This search looks among 9 crystals that contain aluminium for one whose formation energy equals -0.3803 eV/atom, within 0.0300 eV/atom. Candidates are calculated one after the other with PET-MAD-S 1.6 in UPET 0.3.1. Before the search begins, the mean nearest-neighbour distance of each candidate is taken from earlier calculations and listed in the table that follows.

| candidate | mean nearest-neighbour distance (Å) |
|---|---|
| Al2Ga4SbP2N3 (Pm) | 2.070 |
| Al8Sb3As2P3 (P3m1) | 2.467 |
| ZnAlCuSb2 (Pmmm) | 2.680 |
| AlCu2Ag (P-3m1) | 2.604 |
| AlIn3As4 (Pmmm) | 2.833 |
| AlInAsN (R3m) | 2.137 |
| AlCuTe2 (R3m) | 2.575 |
| Al4PN3 (P-43m) | 1.992 |
| Al4AsP3 (Cm) | 2.380 |

The choice of candidates is guided by earlier results for crystals that contain aluminium: there, a larger mean nearest-neighbour distance mostly comes with a higher formation energy.

For the first candidate, AlInAsN, the calculation gives -0.4642 eV/atom. Because the value is too low, the search turns to Al8Sb3As2P3, which has a larger mean nearest-neighbour distance (2.467 Å). The calculation gives -0.4542 eV/atom. The result is below the target. The search therefore moves to a crystal with a larger mean nearest-neighbour distance, AlCuTe2 (2.575 Å), which gives -0.3716 eV/atom. This value matches -0.3803 eV/atom within the tolerance, so this crystal is the one that was looked for.